The search concerns which of 11 crystals of space group C2 that contain selenium has a Young's modulus of 46.0 GPa to within 1.0 GPa. Candidates are evaluated one by one using Stillinger-Weber in LAMMPS. Values of the volume per atom from earlier calculations are given below for all candidates.

| candidate | volume per atom (Å³) |
|---|---|
| CdHg5Te2Se2S2 | 28.7 |
| Zn6Te4SeS | 26.0 |
| Zn6Te2Se3S | 24.2 |
| Zn6TeSe3S2 | 22.8 |
| Hg6TeSe3S2 | 27.9 |
| Cd2HgTeSeS | 28.6 |
| Cd2Hg3Te4Se | 32.5 |
| Zn6Te5Se | 27.4 |
| Zn3Cd6HgTe8Se2 | 30.9 |
| Zn4Te2SeS | 24.9 |
| ZnCd6Hg3Te8Se2 | 32.0 |

For crystals of space group C2 that contain selenium, it is known from earlier results that the Young's modulus is mostly lower where the volume per atom is larger. This relation is applied when candidates are chosen.

CdHg5Te2Se2S2 is calculated first and gives 50.0 GPa. Since this result is too high, a crystal with a larger volume per atom is selected next: Zn3Cd6HgTe8Se2, with 30.9 Å³, which gives 54.9 GPa. The result for Zn3Cd6HgTe8Se2 moves away from the target, contrary to the rule of thumb, indicating that volume per atom alone does not determine the outcome. The search is continued. As the result is too high, Cd2Hg3Te4Se is calculated next, its volume per atom of 32.5 Å³ being larger. It yields 46.6 GPa. This result is within the tolerance, so this crystal was identified as the one sought.